The question is which strain along [0001] under uniaxial stress brings the uniaxial stress of Cu2AgPt (R-3m) to 2.1 GPa, within 0.3 GPa. Calculations with EAM in LAMMPS answer it. The available settings are -1.6, -0.8, +0.8 and +1.6 %. No others can be run.

The search starts at −1.6 %. The result is −2.8 GPa. The value so far is too low. It is known that more stretching needs more tensile stress. This points to +0.8 %. The run there gave 1.4 GPa. The last step went the right way, but not far enough. The next run goes further, to +1.6 %. It gives 2.7 GPa. No setting meets the target. The neighbouring settings +0.8 % and +1.6 % bracket 2.1 GPa. Neither result is within the tolerance. The closer one is +1.6 %, at 2.7 GPa. A straight line between the two reaches 2.1 GPa at about +1.23 %.